The question was which of 13 point defects in crystals that contain yttrium would give a substitution energy of 4.9 eV, with a tolerance of 0.2 eV. Candidates were calculated one after the other with SevenNet-0 in SevenNet. For each candidate, the distance to the site's neighbours was available from previous calculations. These values are listed here.

| candidate | crystal structure | defect | mean distance to neighbours (Å) |
|---|---|---|---|
| ErYCu2 | Heusler | Au-doped, cell of 32 atoms | 3.0311 |
| YRu2Si2 | I4/mmm | Ge-doped, cell of 25 atoms | 2.4754 |
| Y2Al3SiSn | Cm | As-doped, cell of 28 atoms | 2.8491 |
| Y2Sc3N5 | Immm | O-doped, cell of 30 atoms | 2.3753 |
| Th3YP8 | Pm | Se-doped, cell of 24 atoms | 3.0883 |
| Y2TaNbO8 | C2 | Br-doped, cell of 24 atoms | 2.6467 |
| YIO | – | N-doped, sheet, cell of 24 atoms | 2.2189 |
| LaYAl2O6 | Imm2 | Ge-doped, cell of 40 atoms | 1.9123 |
| YSc2InN4 | Pmmm | S-doped, cell of 32 atoms | 2.5379 |
| YB4 | P4/mbm | Se-doped, cell of 40 atoms | 1.9491 |
| YInN2 | Imm2 | Cd-doped, cell of 32 atoms | 2.4826 |
| Ba2YRuO6 | Fm-3m | Ca-doped, cell of 40 atoms | 2.2787 |
| YTaO4 | P2/c | Sc-doped, cell of 24 atoms | 2.4179 |

We used a trend seen in earlier results for point defects in crystals that contain yttrium: a larger distance to the site's neighbours mostly went with a lower substitution energy. Ge-doped YRu2Si2 was taken first, and its substitution energy came out at 0.6 eV. With the result too low, we chose Ge-doped LaYAl2O6, whose distance to the site's neighbours of 1.9123 Å was smaller. Its calculation gave 4.9 eV. With this result close enough to 4.9 eV, the search among the crystals was complete.